### Required strain along [111] under uniaxial stress for a given band gap of CdTe (zinc blende)

This memo records a search for the strain along [111] under uniaxial stress at which CdTe (zinc blende) reaches a band gap of 0.797 eV, give or take 0.004 eV. All runs use revTPSS in VASP 6.6.1. The settings open to me are -3, -2, -1 and 0 %. Nothing in between can be run.

Starting point: −2 %, with a result of 0.827 eV. The value is above the target. With only one point I cannot tell which way to move, so I ran a second calculation at −1 %, which gives 0.857 eV.

A linear estimate from the last two points puts the target near −3.0 %. I ran the closest setting, −3 %, and got 0.799 eV. This value is acceptable, and I stopped the search.